### Setting the biaxial strain in the (0001) plane to reach a wanted mean nearest-neighbour distance for CdTe (P3_121)

The task: find the biaxial strain in the (0001) plane at which CdTe (P3_121) has a mean nearest-neighbour distance of 2.890 Å, give or take 0.001 Å. Each trial is a MACE-MPA-0 calculation run in MACE 0.3.16. The available settings are limited to -1.5, -0.75, 0, +0.75 and +1.5 %.

At +0.75 %, the first calculation gives 2.902 Å. With the result too high, we use a piece of physics: stretching a crystal usually moves its atoms apart. That puts the next setting at 0 %, and the calculation gives 2.896 Å. A straight line through the last two runs reaches the target at about −0.75 %. The nearest available setting is −0.75 %, and it gives 2.890 Å. This meets the target of 2.890 Å within the tolerance, which took three runs in all.